## Locating a wanted elastic constant C12 among crystals of space group P6_3/mmc

This entry identifies which of 11 crystals of space group P6_3/mmc has an elastic constant C12 of 203 GPa, within 10 GPa. It calculates the elastic constant C12 for one candidate at a time with SevenNet-0 in SevenNet.

For each candidate, the mean nearest-neighbour distance is already known from earlier calculations:

| candidate | mean nearest-neighbour distance (Å) |
|---|---|
| VMo2N | 2.2900 |
| Na2Se | 2.9815 |
| TaW3C2 | 2.2747 |
| CrMo2N | 2.2679 |
| Na2S | 2.8481 |
| Zr2CO | 2.3134 |
| ScInSe3 | 2.6852 |
| Ta3Al3C5 | 2.0733 |
| Zn3Pt2 | 2.5889 |
| Na2Te | 3.1961 |
| LiTaO2 | 2.1433 |

Earlier results for crystals of space group P6_3/mmc show that those with a larger mean nearest-neighbour distance mostly have a lower elastic constant C12. This guides the choice of candidates.

CrMo2N comes first and gives 291 GPa. That is too high, so the next candidate has a larger mean nearest-neighbour distance: Zn3Pt2, with a mean nearest-neighbour distance of 2.5889 Å. It gives 95 GPa. By a linear estimate, the target corresponds to a mean nearest-neighbour distance of about 2.4120 Å. Of the candidates left, Zr2CO with 2.3134 Å comes closest and returns 126 GPa. Too low. A candidate with a smaller mean nearest-neighbour distance follows, namely TaW3C2 at 2.2747 Å, and yields 204 GPa. This matches the target of 203 GPa, and the search ends after four runs.